Goal: find the biaxial strain in the (0001) plane at which NiPdGe (P3m1) has a density of 9.278 g/cm³, give or take 0.005 g/cm³. Method: PBE in GPAW 26.7.0. The runs are limited to the following settings: -1.6, -0.8, 0, +0.8 and +1.6 %.

Starting point 0 %, result 9.245 g/cm³.

That's too low, and one run doesn't show which way to go, so the next is at +0.8 %. It gives 9.267 g/cm³.

Right direction, not far enough yet. Going on to +1.6 % gives 9.291 g/cm³.

This search ends without a match. The target, 9.278 g/cm³, falls between the results for the neighbouring settings +0.8 % and +1.6 %, and neither is close enough. +0.8 % comes nearest, with 9.267 g/cm³. A linear estimate puts the target at roughly +1.17 %.

Here are all the runs described above, in the order they were made.

```
strain (%)  density (g/cm³)
0                     9.245
0.8                   9.267
1.6                   9.291
```